## Identification of a crystal with a given mean nearest-neighbour distance among crystals that contain aluminium

The question addressed was which of 12 crystals that contain aluminium attains a mean nearest-neighbour distance of 2.532 Å, within 0.030 Å. The mean nearest-neighbour distance was calculated successively for single candidates, using r2SCAN with VASP.

The mean atomic mass was available for every candidate in advance and is tabulated below.

| candidate | mean atomic mass (u) |
|---|---|
| MgAl2 (Cmmm) | 26.09 |
| Al5Sb3As2 (R3m) | 65.00 |
| Al5Sb2As2P (R3m) | 55.92 |
| AlRu3W2 (P4/mmm) | 116.31 |
| AlGaO3 (R3c) | 28.94 |
| LaScAl2O6 (P4/mmm) | 33.38 |
| Al2SbP (R3m) | 51.67 |
| Al4NiCu2Rh (Pmm2) | 49.58 |
| AlGaInN3 (I4mm) | 42.26 |
| Al4Ga3As6N (R3m) | 55.76 |
| Al3InN4 (P-43m) | 31.47 |
| Li5AlO4 (Pmmn) | 12.57 |

Among crystals that contain aluminium, a higher mean atomic mass has mostly been found together with a larger mean nearest-neighbour distance in earlier results. The choice of the next candidate is guided by this.

AlRu3W2 was calculated first, yielding a mean nearest-neighbour distance of 2.637 Å.

The value exceeds the target. Accordingly, Al5Sb3As2, whose mean atomic mass is lower at 65.00 u, was calculated next and yielded 2.547 Å.

The target of 2.532 Å is thus met within the tolerance, and the search is concluded after two runs.